The question was which of 11 point defects in crystals that contain titanium had a defect formation energy of 13.0 eV, within 0.2 eV. I calculated the defect formation energy for one candidate at a time with MACE-MPA-0 in MACE. Values of outward shift of the neighbours for all candidates were available from earlier calculations, as follows:

| candidate | crystal structure | defect | mean outward shift of neighbours (Å) |
|---|---|---|---|
| HfTi4N5 | R-3m | Ti vacancy (site 1 of 2), cell of 39 atoms | 0.1 |
| TiTaSi4 | F222 | Ti-on-Ta antisite, cell of 36 atoms | 0.0 |
| TiAl6W | P4/mmm | W-on-Ti antisite, cell of 32 atoms | 0.0 |
| BaTiO3 | cubic perovskite | Ti vacancy, cell of 34 atoms | 0.2 |
| TiAl2Co3 | Pmma | Al vacancy (site 1 of 2), cell of 23 atoms | 0.0 |
| HfTi2Nb2N5 | C2/m | N vacancy (next to 2 Hf, 1 Nb and 3 Ti), cell of 29 atoms | 0.1 |
| TiOsP | P-62m | Os vacancy, cell of 26 atoms | 0.0 |
| SrTiGeO5 | P2_1/c | O vacancy (site 3 of 5), cell of 31 atoms | 0.0 |
| TiRuTe | half-Heusler | Te vacancy, cell of 23 atoms | 0.1 |
| HfTi2CN2 | Imm2 | Hf vacancy, cell of 29 atoms | 0.1 |
| SrTiO3 | P4mm | O vacancy (4-fold site), cell of 39 atoms | 0.2 |

In earlier results for point defects in crystals that contain titanium, the defect formation energy was mostly higher when the outward shift of the neighbours was larger, which I used to pick the next candidate.

The search began with the Ti vacancy in HfTi4N5, for which I got 3.5 eV. The result was below the target, so the next candidate needed a larger outward shift of the neighbours. I chose the Ti vacancy in BaTiO3 (0.2 Å), which gave 12.9 eV. That was within the tolerance of the target, so this crystal was the one I was looking for.